**Finding a crystal with a chosen Drude plasma energy among crystals of two elements**

This section searches 11 crystals of two elements for a Drude plasma energy of 8.397 eV within 0.200 eV. Each candidate is calculated in turn with revPBE in SIESTA 5.4.2.

Earlier calculations give the Fermi velocity of each candidate, as the following table lists.

<table>
<tr><th>candidate</th><th>structure</th><th>mean Fermi velocity (×10⁵ m/s)</th></tr>
<tr><td>LaHg</td><td>CsCl type</td><td>3.398</td></tr>
<tr><td>MoGe</td><td>WC type</td><td>3.749</td></tr>
<tr><td>Ca2N</td><td>R-3m</td><td>4.909</td></tr>
<tr><td>LiHg</td><td>CsCl type</td><td>12.197</td></tr>
<tr><td>NiMo</td><td>P4/mmm</td><td>3.736</td></tr>
<tr><td>Al2Pt</td><td>antifluorite</td><td>9.832</td></tr>
<tr><td>AlCu</td><td>R-3m</td><td>9.440</td></tr>
<tr><td>CaHg</td><td>CsCl type</td><td>7.843</td></tr>
<tr><td>ZrC</td><td>rock salt</td><td>5.666</td></tr>
<tr><td>LiBi</td><td>P4/mmm</td><td>12.375</td></tr>
<tr><td>MoC</td><td>WC type</td><td>5.465</td></tr>
</table>

Earlier results establish a rule that holds for crystals of two elements: the Fermi velocity and the Drude plasma energy mostly rise together. This rule steers the search.

We calculate MoC first and obtain 4.129 eV. The value falls short of the target, so we move to LiHg, whose Fermi velocity of 12.197 ×10⁵ m/s is higher. It gives 8.223 eV. The result matches the target within the tolerance, which identifies this crystal as the one sought.